## A target work function among films that contain tantalum

This search covers 12 films that contain tantalum. The goal is a work function of 4.27 eV, within 0.06 eV. Each candidate is calculated in turn with PBE in Quantum ESPRESSO 7.5. The following values of the mean nearest-neighbour distance were calculated earlier. There is one per candidate.

| candidate | crystal structure | film | mean nearest-neighbour distance (Å) |
|---|---|---|---|
| TaAsP(110) | C2/m | 12.3 Å | 2.55 |
| TaNbC2(100) | C2/m | 22.4 Å | 2.19 |
| Ta2NbCN2(010) | Amm2 | 4.6 Å | 2.01 |
| Zr2Ta3C5(001) | – | 11 Å, Zr at the surface | 2.23 |
| TaNiSi2(100) | Pmn2_1 | 4.1 Å | 2.36 |
| Ta2NbC3(010) | Immm | 4.5 Å | 2.15 |
| TaW2(10-10) | P-3m1 | 7.9 Å | 2.62 |
| TiTaO4(010) | Cmmm | 10.2 Å | 1.97 |
| TaNbN2(10-10) | P-3m1 | 10.1 Å | 2.11 |
| TaW(110) | CsCl type | 9.2 Å | 2.76 |
| TaAl2Ni(100) | I-4m2 | 3.8 Å | 2.54 |
| Ta2NbRu3(110) | P4/mmm | 6.5 Å | 2.66 |

Candidates are chosen with one trend in mind. In earlier results for films that contain tantalum, those with a larger mean nearest-neighbour distance mostly show a larger work function. Candidate one is TaNbC2(100). Its calculated work function is 3.65 eV. This is too low. So a crystal with a larger mean nearest-neighbour distance is next: TaAl2Ni(100), with 2.54 Å. It gives 4.02 eV. The result is below the target. The next candidate should have a larger mean nearest-neighbour distance. That is Ta2NbRu3(110), at 2.66 Å, which gives 4.54 eV. By a straight line through the last two results, the target lies near a mean nearest-neighbour distance of 2.60 Å. The next candidate is TaW2(10-10), with 2.62 Å. It gives 4.28 eV. The search is complete after four runs. This crystal meets the target.